# Searching crystals with the zinc-blende structure for a chosen shear modulus

The aim is to find, among 12 crystals with the zinc-blende structure, a crystal with a shear modulus of 80 GPa, allowing 5 GPa. Calculations with PET-OMAD-S in UPET are done for one candidate after another. Earlier calculations provide the volume per atom for all of the candidates, summarised in the table that follows.

```
candidate  volume per atom (Å³)
HgTe                     34.664
GaBi                     31.645
SiGe                     21.204
BeO                       6.872
CdSe                     28.148
BP                       11.534
GaAs                     22.715
SnC                      15.941
TiC                      12.857
BSb                      17.813
BaO                      25.690
AgBr                     28.938
```

Within crystals with the zinc-blende structure, earlier results link a larger volume per atom to a lower shear modulus in most cases, which offers a guide for the search. The first candidate is HgTe, and its shear modulus comes out as 9 GPa. Since the value is too low, we move to a crystal with a smaller volume per atom, namely SiGe at 21.204 Å³. Its result is 46 GPa. Drawing a straight line through the two most recent results, the target corresponds to a volume per atom of roughly 8.835 Å³. Of the candidates left, BeO (6.872 Å³) is nearest, and its result is 142 GPa. From a linear estimate based on the last two results, the target should lie at a volume per atom near 16.128 Å³. The nearest remaining candidate, SnC at 15.941 Å³, gives 80 GPa. The search thus ends with this crystal, which matches the target of 80 GPa within the tolerance. In total it took four runs.